### Finding the biaxial strain in the (100) plane that gives HfAg5Sn2 (Pmm2) the wanted volume per atom

For HfAg5Sn2 (Pmm2), the volume per atom should come to 19.47 Å³, within 0.03 Å³, and the task is to find the biaxial strain in the (100) plane that does this. Calculations are made with r2SCAN in VASP. Runs are possible only at the following settings: -1, 0, +1 and +2 %.

The first run, at +1 %, gives 19.66 Å³. The value so far is too high. Since stretching a crystal usually gives it more volume, the next run moves to -1 %, which gives 19.25 Å³. Linearly, the last two runs point to about +0.1 %. The run at 0 %, as close as the settings allow, gives 19.45 Å³. This meets the target of 19.47 Å³ within the tolerance, which ends the search.